We search 8 crystals that contain barium for one with a maximum atomic spin moment of 3.39 μB to within 0.10 μB. Candidates are calculated one after another using r2SCAN in GPAW. Relaxation of the crystal structures had been carried out earlier, with PBEsol.

As a starting point, the table below gives the density of states near the Fermi level of each candidate, taken from earlier calculations.

```
candidate   structure  DOS within 0.2 eV of the Fermi level (states/eV per atom)
BaLaFe2O6       Fm-3m                                                        0.2
BaYMnCuO5        P4mm                                                        0.2
Ba2SrRuSe6        R-3                                                        0.5
Ba2TaRuO6       Fm-3m                                                        0.3
Ba2SrRuO6         R-3                                                        0.5
BaYFeCuO5        P4mm                                                        0.1
Ba2SrRuS6         R-3                                                        0.6
Ba2NbFeO6      P4/mmm                                                        0.1
```

Among crystals that contain barium, a higher density of states near the Fermi level has mostly gone together with a smaller maximum atomic spin moment in earlier results, and the choice of candidates is guided by this.

The first candidate is BaYFeCuO5, with a maximum atomic spin moment of 3.87 μB.

With the result above the target, we continue with BaLaFe2O6, whose density of states near the Fermi level is higher at 0.2 states/eV per atom. It gives 3.48 μB.

This value agrees with the target of 3.39 μB within the tolerance, so this crystal is the one looked for.